# Minimum direct gap among crystals of two elements

Which of 8 crystals of two elements has a minimum direct gap of 0.85 eV, within 0.20 eV? The minimum direct gap is calculated with r2SCAN in VASP 6.6.1, one candidate at a time. Before these calculations, all structures had been relaxed with PBE. For all candidates, the mean atomic mass is known in advance:

```
candidate,structure,mean atomic mass (u)
MgCl2,I-42d,31.7
HfO2,I4_1/amd,70.2
Na3Sb,P6_3/mmc,47.7
Si2Sn,P3m1,58.3
Ag2O,Pn-3m,77.2
CdS,zinc blende,72.2
NaS,P-62m,27.5
Si2Ge,P3m1,42.9
```

For crystals of two elements, earlier results indicate that the minimum direct gap is mostly smaller where the mean atomic mass is higher. The choice of candidates follows this.

Starting with Si2Ge, the result is 1.43 eV. This is too high, so a crystal with a higher mean atomic mass is next: Na3Sb, with a mean atomic mass of 47.7 u. It gives 0.94 eV. With a result inside the tolerance, this is the crystal sought, found after two runs.